# Tuning the maximum zone-centre vibration frequency of LaIn3 (Cu3Au type) by share of La replaced by Mg

For LaIn3 (Cu3Au type), we seek the share of La replaced by Mg at which the maximum zone-centre vibration frequency equals 147 cm⁻¹ within 1 cm⁻¹, using PBE calculations in the unnamed plane-wave code. For reference, the available settings are 0, 33.3, 66.7 and 100 %, and no others.

At 33.3 %, the first calculation yields 143 cm⁻¹. That lies too low. To see how the value responds, a second run follows at 66.7 %, giving 147 cm⁻¹. This falls within the tolerance, so the search is complete.